The task is to find the biaxial strain in the (100) plane for which the minimum direct gap of SiO2 (rutile) equals 5.368 eV, allowing 0.050 eV. Runs are done with PBE+D4 in CP2K 2026.2. Calculations are limited to the settings -2, -1, 0, +1 and +2 %.

The first calculation, at 0 %, comes out at 5.146 eV. Result below target, direction not yet known. A further run at -1 % gives 5.380 eV. This is close enough to 5.368 eV, so the search ends here, after two runs.